For 12 crystals of space group P31m that contain nitrogen, the formation energy is not yet known. The crystal that reaches -0.791 eV/atom, within 0.030 eV/atom, is located by calculating the candidates successively with MACE-MPA-0 in MACE. Previous calculations have established the volume per atom of all candidates. The values are collected in the table that follows.

| candidate | volume per atom (Å³) |
|---|---|
| Mg3Si2GeN6 | 11.528 |
| Al6As3P2N | 19.675 |
| In6As5N | 26.706 |
| Ga6As3P2N | 20.493 |
| ScAl2B3N6 | 8.841 |
| YSc3Ga3In2N9 | 11.510 |
| AlGa2B3P3N3 | 12.069 |
| HfAlN | 13.022 |
| In6As3P2N | 25.749 |
| Al2Ga3InAs3N3 | 17.123 |
| Al3B3SbP2N3 | 12.745 |
| ZrTaN | 14.710 |

For crystals of space group P31m that contain nitrogen, previous results indicate that the formation energy is mostly higher where the volume per atom is larger. The choice of the next candidate is based on this trend.

ScAl2B3N6 is calculated first and gives -0.916 eV/atom. This is too low, so a crystal with a larger volume per atom is taken next: YSc3Ga3In2N9, whose volume per atom is 11.510 Å³. It gives -0.795 eV/atom. Its value lies within the tolerance, and this crystal is accordingly the one that was sought. The search required two runs.